The lattice parameter a of LaSO (Cmce) should come to 13.452 Å, within 0.050 Å. The question is which share of S replaced by Te achieves this. Runs with PBE in VASP are used to find out. Only 0, 25, 50, 75 and 100 % can be used. Other settings are not available for runs.

The opening run uses 50 %. It yields 13.785 Å. The value is too high. With only one run, the right direction is unclear. The second run, at 75 %, gives 14.093 Å. The last two runs suggest, on a straight line, a setting of about 23 %. The nearest available one is 25 %. At 25 %, the value is 13.589 Å. A straight line through the last two runs reaches the target at about 11 %. The nearest available setting is 0 %. It gives 13.323 Å. The search ends without a match. The results for 0 % and 25 % bracket 13.452 Å. No setting lies between them. Neither is close enough. The best is 0 %, which gives 13.323 Å. A line through both results crosses the target near 12 %.